Calculations with PBEsol+D3(BJ) in GPAW are used to locate the biaxial strain in its plane at which the minimum direct gap of Bi2Te2Se (single layer) equals 1.18 eV to within 0.01 eV. Lattice parameters and atomic positions were fixed at the values from a PBEsol relaxation. Runs are available only at -0.8, 0, +0.8 and +1.6 %.

A first calculation at -0.8 % yields 1.28 eV.

The starting run, at the edge of the range, returned a value above the target. This leaves settings on a single side. The run with 0 % follows and yields 1.23 eV.

From the last two runs, a straight line places the target at roughly +0.80 %, so the nearest available setting, +0.8 %, is run next and gives 1.19 eV.

The value falls inside the tolerance, and the search ends here.

All runs are collected in the following table, in the order of calculation.

| strain (%) | minimum direct gap (eV) |
|---|---|
| -0.8 | 1.28 |
| 0 | 1.23 |
| 0.8 | 1.19 |